Among 14 films that contain oxygen, the one with an ionisation energy of 6.62 eV, within 0.20 eV, is sought. The ionisation energy is calculated with HSE06 in VASP for one candidate at a time. The crystal structures used here had been relaxed beforehand with PBEsol.

For each candidate, the band gap obtained in earlier calculations is shown below.

```
candidate      crystal structure                     film  band gap (eV)
SiGeN2O(001)                P2_1                   14.4 Å          4.251
GeO2(0001)                P3_221                    9.5 Å          5.209
TiGe2O6(001)                  C2                   11.6 Å          5.326
MgZnO2(11-20)               P3m1                    9.8 Å          3.766
LiGaO2(001)             I4_1/amd                    8.5 Å          3.159
KSbO2(001)                  C2/c                    6.9 Å          2.911
Li9CuO5(311)                   –  14 Å, Cu at the surface          3.043
YNbO4(010)                  P2/c                   10.8 Å          4.736
Mg3Ge2O5(001)                  –  10 Å, Ge at the surface          2.707
GeSnO4(001)                    –    8 Å, O at the surface          2.532
TeO2(101)               P4_12_12                    4.1 Å          3.196
ZrTiO4(100)                 C2/m                   10.1 Å          3.463
ZrHfO4(100)                 P2_1                   10.1 Å          4.891
AgBiO2(010)                 C2/m                    7.1 Å          2.815
```

Among films that contain oxygen, earlier results show that the ionisation energy is mostly higher where the band gap is larger. The candidates are chosen with this in mind. A first calculation is made for Li9CuO5(311), yielding 4.06 eV. A larger band gap is sought in the next candidate because the last result lies below the target. This leads to YNbO4(010), with 4.736 eV, which gives 8.10 eV. A linear estimate from the last two results places the target near a band gap of 4.116 eV. The closest remaining candidate is SiGeN2O(001), at 4.251 eV, which yields 7.42 eV. Drawing a straight line through the last two points, the target should sit near a band gap of 3.680 eV. MgZnO2(11-20) is nearest among those left, with 3.766 eV, and comes out at 6.91 eV. From the last two results, a linear estimate points to a band gap of roughly 3.490 eV. Among those left, ZrTiO4(100) is closest with 3.463 eV. It returns 6.95 eV. The result for ZrTiO4(100) moved away from the target, contrary to the rule of thumb, which shows that the band gap is not the only factor. The search is continued. A smaller band gap is sought in the next candidate because the last result lies above the target. This leads to TeO2(101), with 3.196 eV, which gives 6.52 eV. This is within the tolerance around the target of 6.62 eV, so this crystal is the one sought. The search is ended after six runs.